Which of 11 crystals that contain germanium has a minimum direct gap of 2.8 eV, within 0.1 eV? The minimum direct gap is calculated with rev-vdW-DF2 in CP2K, one candidate at a time. Structures were relaxed beforehand with PBEsol.

Each candidate is listed with its known mean atomic mass:

| candidate | mean atomic mass (u) |
|---|---|
| Ge4Sn3Te3Se4 (R3m) | 96 |
| Hf5GeN8 (Pm) | 77 |
| Si3GeO8 (R-3) | 24 |
| MgGeN2 (R-3m) | 31 |
| Ge4SnTe5 (Cm) | 105 |
| Ge3N4 (I-43d) | 39 |
| Si5Ge6Sn (Cm) | 58 |
| Si3GeO8 (C2) | 24 |
| Ge6Te3Se2S (C2/m) | 84 |
| GeS2 (I-42d) | 46 |
| Si3GeO8 (Cmmm) | 24 |

Earlier results for crystals that contain germanium show that a higher mean atomic mass mostly goes with a smaller minimum direct gap. This guides the choice of candidates. Ge6Te3Se2S is calculated first and gives 0.2 eV. The value falls short of the target, so the next candidate has a lower mean atomic mass. MgGeN2, at 31 u, gives 2.8 eV. This meets the target within the tolerance, so the search ends here with this crystal.